For Sn4Se3S5 (single layer), the lattice parameter b is to be brought to 12.0050 Å, within 0.0400 Å, by choosing the share of Sn replaced by Ge. Calculations with PET-OMat-S+D3(BJ) in UPET at different settings settle the question. Calculations are available only at 0, 25, 50, 75 and 100 %, so the answer has to be chosen from among these settings.

The search opens with a run at 25 %, which gives 12.6623 Å.
That lies above the target. To learn which way to move, we add a run at 0 %, which gives 12.8668 Å.
Since the last step made things worse, we move to 50 % on the opposite side instead. The result is 12.4951 Å.
We are closer but not yet there, so the next run goes further, to 75 %, and gives 12.2634 Å.
Since the last step helped without reaching the target, we continue in the same direction to 100 %. The result is 12.0326 Å.
That is close enough to the target, and the search is complete after five runs.